Which of 9 crystals of space group R3c has a maximum zone-centre phonon frequency without LO shift of 677.75 cm⁻¹? A deviation of up to 10.00 cm⁻¹ is accepted. The maximum zone-centre phonon frequency without LO shift is computed with PET-OMat-S in UPET, for one crystal after another. The following table lists the volume per atom of each candidate. These values come from earlier calculations.

| candidate | volume per atom (Å³) |
|---|---|
| ScAlO3 | 10.04 |
| MnGeO3 | 10.38 |
| KHgBr3 | 34.47 |
| CrRuO3 | 10.62 |
| CrInO3 | 11.55 |
| Cu3PS3 | 17.71 |
| TiIrO3 | 10.98 |
| TiInO3 | 11.97 |
| GaInS3 | 20.82 |

In earlier results for crystals of space group R3c, the volume per atom and the maximum zone-centre phonon frequency without LO shift mostly move in opposite directions. Candidates with a larger volume per atom are therefore expected to have a lower maximum zone-centre phonon frequency without LO shift. This guides the choice. CrRuO3 is calculated first. It gives 541.40 cm⁻¹. The target is higher than this result. The next choice is ScAlO3, whose volume per atom is smaller, at 10.04 Å³. It gives 681.30 cm⁻¹. This crystal meets the tolerance. The search among candidates is complete.